Exercise: at which pressure does the mean nearest-neighbour distance of In5Bi3 (I4/mcm) reach 3.130 Å, within 0.004 Å? Calculations with r2SCAN in VASP 6.6.1 answer this. Runs are possible only at 0, 1, 2 and 4 GPa.

Start at 2 GPa: the result is 3.165 Å. The value is too high. We know that pressure usually brings the atoms closer together, so 4 GPa is the setting to try, and it yields 3.129 Å. This is within the tolerance, and the search stops here, after two runs.